### Films that contain chlorine: search for a given electron affinity

The question was which of 12 films that contain chlorine has an electron affinity of 2.504 eV, within 0.100 eV. We calculated the electron affinity for one candidate at a time with PBEsol in GPAW. From earlier calculations we had the following values of mean nearest-neighbour distance for the candidates.

```
candidate      crystal structure                    film  mean nearest-neighbour distance (Å)
CaBrCl(111)                    –  8 Å, Br at the surface                                2.903
RbK2Cl3(010)                Immm                   6.4 Å                                3.114
BaCl2(010)                  Pnma                   9.4 Å                                3.013
Ba2PCl(11-20)               R-3m                   4.6 Å                                2.960
RbKCl2(11-20)               R-3m                  11.3 Å                                3.092
RbK5Cl6(010)                C2/m                  13.4 Å                                3.068
LiAgCl2(110)              P4/mmm                   8.0 Å                                2.590
CsCl(110)              rock salt                  12.2 Å                                3.367
BaClF(100)                P4/nmm                  10.9 Å                                2.748
AgBiSCl2(100)               Cmcm                   6.0 Å                                2.484
Ga2AsCl(100)              Pmn2_1                   6.0 Å                                2.342
KFeCl3(001)                 Pnma                  14.2 Å                                2.533
```

Among films that contain chlorine, a larger mean nearest-neighbour distance had mostly gone with a smaller electron affinity in earlier results, and we chose candidates accordingly.

The first candidate was RbK5Cl6(010), and its electron affinity came out as 1.449 eV. Since the result was too low, we chose CaBrCl(111), with a smaller mean nearest-neighbour distance (2.903 Å). Its result was 2.539 eV. It was within the tolerance, so this crystal was the one sought and the search stopped.